The Fermi velocity of ZnPd (P4/mmm) is to be brought to 11.534 ×10⁵ m/s, within 0.020 ×10⁵ m/s, by choosing the strain along [001] under uniaxial stress. The calculations use FLEUR with PBE+SOC. All structures used here had first been relaxed with PBEsol. Calculations can be done at -1.6, -0.8, 0, +0.8 and +1.6 % and at no other setting.

The search begins at 0 %, with a result of 11.444 ×10⁵ m/s.

The value is too low. Since a single run does not show the direction, a second one follows at +0.8 % and gives 11.534 ×10⁵ m/s. This agrees with 11.534 ×10⁵ m/s to within the tolerance, and the search is complete.